This memo describes a search among 8 crystals of three elements for a crystal whose band gap is 4.491 eV, within 0.100 eV. Each candidate is calculated in turn with PBEsol in VASP. Each candidate's mean atomic mass is already available and is shown in the table below.

| candidate | mean atomic mass (u) |
|---|---|
| Hf2GeO3 (P-6m2) | 79.6 |
| BaSO4 (F-43m) | 38.9 |
| Lu3InN (Pm-3m) | 130.7 |
| Sc2ZnIr (Heusler) | 86.9 |
| Be4Se3S (P-43m) | 38.1 |
| TiIn3O6 (R3) | 48.8 |
| AlIn2As3 (C222_1) | 80.2 |
| Li2MnF5 (C2/c) | 20.5 |

Among crystals of three elements, a higher mean atomic mass has mostly gone together with a smaller band gap in earlier results, and the search uses this to choose the next candidate.

First, Lu3InN is calculated, giving 0.000 eV.

The result is below the target. We therefore move to a crystal with a lower mean atomic mass, namely BaSO4 (38.9 u), which gives 4.544 eV.

That value is close enough to 4.491 eV, so this crystal is the one sought, found after two runs.